Task: among 16 point defects in crystals that contain boron, find one with a defect formation energy of 5.294 eV, within 0.400 eV. Each candidate is calculated in turn with PBE in the unnamed code.

The outward shift of the neighbours of every candidate is known from earlier calculations. Here they are.

| candidate | crystal structure | defect | mean outward shift of neighbours (Å) |
|---|---|---|---|
| AlBSb2 | R3m | Al vacancy, cell of 27 atoms | -0.326 |
| AlGaBAs3 | P3m1 | Al-on-Ga antisite, cell of 24 atoms | -0.003 |
| WB | I4_1/amd | B vacancy, cell of 31 atoms | -0.034 |
| FeCoB2 | Pmn2_1 | Co-on-B antisite (site 2 of 2), cell of 32 atoms | 0.076 |
| GaBO3 | R-3c | Ga-on-B antisite, cell of 40 atoms | 0.276 |
| Fe2WB3 | Amm2 | B vacancy (site 2 of 4), cell of 35 atoms | -0.029 |
| Ca3BAsO3 | P6_3/mmc | Ca vacancy (6-fold site), cell of 47 atoms | 0.127 |
| GaBSb2 | P-4m2 | Sb-on-Ga antisite, cell of 64 atoms | 0.228 |
| InBO3 | R-3c | In vacancy, cell of 39 atoms | 0.138 |
| FeB | Pnma | Fe vacancy, cell of 31 atoms | -0.040 |
| BSb | zinc blende | Sb vacancy, cell of 31 atoms | 0.170 |
| LaB5C | P4mm | La vacancy, cell of 55 atoms | -0.015 |
| LaLuRh6B4 | P6/mmm | B vacancy (site 2 of 2), cell of 35 atoms | 0.110 |
| Ni2B | I4/mcm | Ni vacancy, cell of 23 atoms | -0.031 |
| BN | wurtzite | N vacancy, cell of 47 atoms | 0.026 |
| BPO4 | I-4 | B vacancy, cell of 47 atoms | 0.147 |

Earlier results for point defects in crystals that contain boron help here. In these, the defect formation energy is mostly higher when the outward shift of the neighbours is larger.

1. The calculation for the La vacancy in LaB5C comes first. It gives a defect formation energy of 1.675 eV.
2. The result is below the target. We pick a crystal with a larger outward shift of the neighbours. This is the In vacancy in InBO3, at 0.138 Å. It gives 8.965 eV.
3. A linear estimate from the last two results gives an outward shift of the neighbours of about 0.061 Å. The closest remaining candidate is the Co-on-B antisite in FeCoB2 (0.076 Å). Its result is 3.251 eV.
4. A straight line through the last two results puts the target at an outward shift of the neighbours of about 0.098 Å. Of those left, the B vacancy in LaLuRh6B4 comes nearest, with 0.110 Å. It gives 0.688 eV.
5. The result for the B vacancy in LaLuRh6B4 moved away from the target. This goes against the rule of thumb. So the outward shift of the neighbours is not all that counts. The search goes on. Since the last result fell short of the target, the Ca vacancy in Ca3BAsO3 was tried next, as its outward shift of the neighbours of 0.127 Å was larger. It gave 5.179 eV.

This crystal matches the target. The search ends.